# Adjusting the share of Se replaced by Te to obtain the required lattice parameter a in Ga2Se3 (Cc)

The aim is to find the share of Se replaced by Te at which the lattice parameter a of Ga2Se3 (Cc) reaches 6.677 Å, to within 0.030 Å. This is answered with PBEsol calculations in GPAW. Runs may be carried out at 0, 33.3, 66.7, 83.3 and 100 %, and at no other settings.

A first calculation at 100 % returns 7.176 Å. The first run was made at one end of the range of settings, and its value came out too high. Only settings on one side of it therefore remain, so 66.7 % was run next, giving 7.002 Å. A straight line through the last two runs reaches the target at about 5 %. The nearest available setting is 0 %, which gives 6.665 Å. This is within tolerance of the target, so the search ends here.